## Finding the share of Cd replaced by Mg that gives CdS (zinc blende) a target mean nearest-neighbour distance

Here we search for the share of Cd replaced by Mg that brings the mean nearest-neighbour distance of CdS (zinc blende) to 2.4449 Å within 0.0040 Å, using PBEsol0 in VASP. We can only run the calculation at the following settings: 0, 25, 50, 75 and 100 %.

We start at 25 % and obtain 2.4686 Å.

Too high. With only one point we do not yet know which way to move, so we run at 75 % and get 2.4459 Å. With this, we are within the tolerance of the target, and no further runs are needed.